PBEsol calculations in GPAW 26.7.0, one candidate at a time, seek an ionisation energy of 6.63 eV (within 0.10 eV) among 12 films with (100) faces.

Values of band gap for the candidates, taken from earlier calculations:

```
candidate      crystal structure                   film  band gap (eV)
Ga5Sb4As(100)                I-4                 19.0 Å          0.649
ZnCdO2(100)               Pmn2_1                  8.5 Å          0.736
Te2Se(100)                    C2                 14.4 Å          0.463
Al4BSb5(100)                Imm2                  8.4 Å          0.462
TiO2(100)                 rutile                  6.9 Å          2.153
SiGe2(100)                  Imma        5.9 Å, H-capped          1.410
Hf3S2O4(100)                   –  8 Å, S at the surface          1.516
KCuS2(100)                  Cmcm                  8.1 Å          0.311
LaCuTeO(100)              P4/nmm                 10.3 Å          1.116
KLaTiO4(100)              P4/nmm                  3.8 Å          3.639
SnSiO4(100)              P-42_1m                  6.7 Å          1.938
AlBN2(100)                Pmn2_1                  9.9 Å          2.907
```

The choice is guided by earlier results for films with (100) faces: where the band gap is larger, the ionisation energy is mostly higher as well.

For KCuS2(100), the first candidate, the ionisation energy is 4.72 eV. Since the value is too low, the search moves to a larger band gap: SnSiO4(100) (1.938 eV), giving 7.72 eV. A straight line through the last two points calls for a band gap of about 1.347 eV. SiGe2(100), whose band gap is 1.410 eV, comes nearest and gives 4.64 eV. A linear estimate from the last two results places the target near a band gap of 1.751 eV. The closest remaining candidate is Hf3S2O4(100), at 1.516 eV, giving 6.60 eV. This crystal meets the target 6.63 eV within the tolerance and ends the search after four runs.